We search 12 crystals of space group R3m for one with a mean nearest-neighbour distance of 2.495 Å, within 0.030 Å. One candidate at a time is calculated with GFN1-xTB in tblite 0.8.0.

The table below lists the mean atomic mass of each candidate, which is already known.

```json
[
  {"candidate": "Si5Ge3", "mean atomic mass (u)": 44.8},
  {"candidate": "Ge7Sn3", "mean atomic mass (u)": 86.5},
  {"candidate": "Si2PbN4", "mean atomic mass (u)": 45.6},
  {"candidate": "Si3GeC4", "mean atomic mass (u)": 25.6},
  {"candidate": "AlGa3SbAs3", "mean atomic mass (u)": 72.8},
  {"candidate": "Al3In4As4P3", "mean atomic mass (u)": 66.6},
  {"candidate": "B8AsP3N4", "mean atomic mass (u)": 19.4},
  {"candidate": "Ga3InP4", "mean atomic mass (u)": 56.0},
  {"candidate": "Al7BP8", "mean atomic mass (u)": 28.0},
  {"candidate": "Ga3PO7", "mean atomic mass (u)": 32.0},
  {"candidate": "Ga7As5N2", "mean atomic mass (u)": 63.6},
  {"candidate": "Al3Ga2AsP4", "mean atomic mass (u)": 41.9}
]
```

For crystals of space group R3m, earlier results give a useful rule: when the mean atomic mass is higher, the mean nearest-neighbour distance is mostly larger too. The choice below follows this rule. The first candidate is Si2PbN4. Its mean nearest-neighbour distance comes out as 1.910 Å. The value is short of the target, so a crystal with a higher mean atomic mass comes next. For Ge7Sn3, with 86.5 u, the result is 2.540 Å. Too high. Following the rule of thumb, we pick AlGa3SbAs3, with a lower mean atomic mass of 72.8 u. The result is 2.476 Å. This matches the target of 2.495 Å within the tolerance, so this crystal is the one we are looking for.